A target band gap among crystals that contain zinc

We seek a crystal with a band gap of 3.404 eV, within 0.090 eV, among 11 crystals that contain zinc. Each candidate is calculated in turn with PBE+D3, using GPAW. All calculations start from structures that had been relaxed with PBEsol. The mean atomic mass of each candidate needs no new calculation. It is given in the table below.

| candidate | structure | mean atomic mass (u) |
|---|---|---|
| MgZnSe2 | R3m | 61.9 |
| Mg4ZnCdO6 | P1 | 30.9 |
| ZnSiN2 | Pna2_1 | 30.4 |
| Zn3Hg3SeS5 | P3m1 | 86.4 |
| ZnS | wurtzite | 48.7 |
| Zn3BiP | Pmm2 | 87.2 |
| ZnCd5Bi2P2 | Cmmm | 110.7 |
| Mg2ZnHgO4 | P4mm | 47.3 |
| Zn4Be2Se3S3 | Cm | 51.1 |
| ZnCdO2 | P3m1 | 52.4 |
| ZnCdSe2 | P3m1 | 83.9 |

In crystals that contain zinc, the band gap and the mean atomic mass have mostly varied in opposite directions in earlier results. The search relies on this tendency when choosing candidates.

The search starts with MgZnSe2, which gives 1.673 eV.

Since the result is too low, a candidate with a lower mean atomic mass is chosen. ZnSiN2 has a mean atomic mass of 30.4 u and gives 3.445 eV.

This crystal is therefore the one sought, and the search ends.